Among 13 crystals that contain nickel, one with a mean nearest-neighbour distance of 2.66 Å, within 0.02 Å, is sought. Candidates are calculated one at a time with PBEsol in VASP 6.6.1. The table gives the mean atomic mass, already known, for every candidate.

\begin{tabular}{lrr}
\hline
candidate & structure & mean atomic mass (u) \\
\hline
TiMnNi2O6 & R3 & 31.62 \\
Al4Ni5Cu3 & P3m1 & 49.34 \\
LaNi2Si2 & I4/mmm & 62.49 \\
Ni4Pd & C2/m & 68.24 \\
AlNiRhRu & F-43m & 72.41 \\
NiPd2PtSi2 & P3m1 & 87.13 \\
La4NiO8 & Cmmm & 57.10 \\
ZrTiNi2 & Heusler & 64.12 \\
Co4Ni3W & P-4m2 & 74.46 \\
NbMnNiIr & Pmm2 & 99.69 \\
LiNi2Ge & Heusler & 49.24 \\
In6Ni2CuAg3Au3 & R3 & 118.96 \\
NiCu3 & Pmm2 & 62.33 \\
\hline
\end{tabular}

The choice rests on earlier results for crystals that contain nickel, in which a higher mean atomic mass mostly comes with a larger mean nearest-neighbour distance.

Calculated first, Ni4Pd gives a mean nearest-neighbour distance of 2.44 Å. Too low, so the search moves to a higher mean atomic mass. NiPd2PtSi2, at 87.13 u, gives 2.39 Å. Against expectation, the value for NiPd2PtSi2 moves off target. Other factors besides mean atomic mass play a part, and the search goes on. Since the value is too low, In6Ni2CuAg3Au3 follows, with its higher mean atomic mass of 118.96 u. The result is 2.67 Å. This crystal meets the target within the tolerance, which ends the search.